### Results of the minimum direct gap search over crystals that contain titanium

To find which of 17 crystals that contain titanium reaches a minimum direct gap of 3.363 eV (within 0.100 eV), I calculated candidates one after the other using PBE in SIESTA. Relaxation of the structures was done earlier, with LDA.

The mean atomic mass was already known for every candidate, as listed below.

| candidate | mean atomic mass (u) |
|---|---|
| BaSrTi2O6 (P4/mmm) | 41.67 |
| TiSi7C8 (P3m1) | 21.28 |
| Ti3SnC4 (P-43m) | 38.79 |
| Mg2TiO4 (P4_122) | 22.92 |
| Sr2CaTi3O9 (Cmmm) | 33.53 |
| Sr2TiSnO6 (P4mm) | 43.78 |
| Ti3SiC4 (P-43m) | 27.47 |
| TiGe3C4 (P3m1) | 39.23 |
| TiSiC2 (P3m1) | 24.99 |
| Ba2HfTiO6 (P4/mmm) | 59.70 |
| TiTl4SnF12 (P-3m1) | 67.34 |
| ZrTi2GeO8 (Cm) | 32.30 |
| Hf4TiSi2SnO16 (P-4m2) | 49.70 |
| TiSi3C4 (P3m1) | 22.52 |
| Hf4TiSi2GeO16 (P-4m2) | 47.78 |
| ZrTiO4 (P2_1) | 33.85 |
| ZrHf4TiSi2O16 (P-4m2) | 48.55 |

For crystals that contain titanium, previous results suggest that the mean atomic mass and the minimum direct gap mostly rise together. Candidates with a higher mean atomic mass should therefore have a larger minimum direct gap, and I chose on that basis. ZrTiO4 came first and gave 2.661 eV. With the result too low, Sr2TiSnO6 came next because of its higher mean atomic mass (43.78 u). It gave 3.336 eV. This one fits, and the search ended after two runs.